The question here is at which strain along [111] under uniaxial stress the uniaxial stress of BaZrO3 (cubic perovskite) reaches 2.4 GPa, within 0.5 GPa, and we answer it with LDA calculations in SIESTA. Runs are only possible at the following settings: -2, -1, +1 and +2 %.

At −2 %, the first calculation yields −4.9 GPa. Our current value is too low. Physics points the way here: more stretching needs more tensile stress. Following that, we moved to +1 % and obtained 2.3 GPa. The result is within the tolerance, which completes the search after two runs.